Goal for ZrHfO4 (P-4m2): find the biaxial strain in the (001) plane that gives a mean nearest-neighbour distance of 2.0669 Å, to within 0.0020 Å. Runs are done in UPET at the PET-MAD-S 1.6 level. We can set up runs at -1.6, -0.8, 0, +0.8 and +1.6 % and at no other setting.

Beginning with 0 %, the value comes out at 2.0640 Å. Current value too low. As stretching a crystal usually moves its atoms apart, +0.8 % is the setting to try now. It gives 2.0718 Å. No setting meets the tolerance. The target of 2.0669 Å lies between the results of 0 % and +0.8 %, which are neighbours, but neither is close enough. Closest is 0 %, at 2.0640 Å. A straight line between the two results reaches the target at about +0.30 %.